The question for SnPbAs2 (R3m) is at which pressure its lattice parameter c reaches 25.66 Å, within 0.08 Å. We are answering it with PBE+D3(BJ) calculations in VASP. For now, the set of settings we can run is limited to 0, 1, 2 and 4 GPa.

The first run, at 4 GPa, gives 25.46 Å.

So far the result is too low. Since pressure usually shortens the lattice parameters, we moved to 2 GPa next, and that gave 25.88 Å.

We have run out of settings to try. 2 GPa and 4 GPa sit next to each other and their results straddle 25.66 Å, but neither is close enough. The better of the two is 4 GPa, giving 25.46 Å. A linear estimate places the target near 3.0 GPa.